The task is to find the biaxial strain in the (0001) plane at which BN (P6_3/mmc) has a minimum direct gap of 4.99 eV, within 0.02 eV. The runs use HSE06@PBE in GPAW 26.7.0. All structures come from an earlier relaxation with rev-vdW-DF2, a different method. At settings other than -1.5, 0, +1.5 and +3 %, no runs are possible.

The first run, at 0 %, gives 4.85 eV. The result lies below the target. To find the direction, a second run is made at +3 %: 4.61 eV.

By a linear estimate from the last two runs, the target lies near -1.8 %. The closest setting available, -1.5 %, gives 4.98 eV. This is within the tolerance, so the search ends here.